To identify which of 11 crystals that contain bismuth has a formation energy of −1.27 eV/atom, within 0.03 eV/atom, candidates are calculated singly with PBE+D3(BJ) in VASP. Known values of mean atomic mass for all candidates are given below.

```
candidate      structure  mean atomic mass (u)
TaBiTe4             P2/m                150.05
TaBi2SbF2          P-6m2                126.44
LiBiBr2Cl2          Cmmm                 74.44
AgBiH4O4            P2/m                 38.49
Zn2HgBiP            P4mm                114.26
Bi3SbTe3S3            Pm                122.77
Al2BiAs              R3m                 84.47
Ga2Bi2Te3           R-3m                134.32
Bi2Sb6Te10SeS         Pm                126.78
Bi4S3O3               C2                 98.01
NbBiSe4             P2/m                102.96
```

As a guide, earlier data on crystals that contain bismuth show that the formation energy is mostly higher for those whose mean atomic mass is higher.

The calculation for Bi4S3O3, chosen first, gives a formation energy of −0.79 eV/atom. Too high. Moving to a lower mean atomic mass, the next candidate is LiBiBr2Cl2 (74.44 u), with a result of −1.28 eV/atom. The result agrees with the target of −1.27 eV/atom within the tolerance. The search ends with this crystal.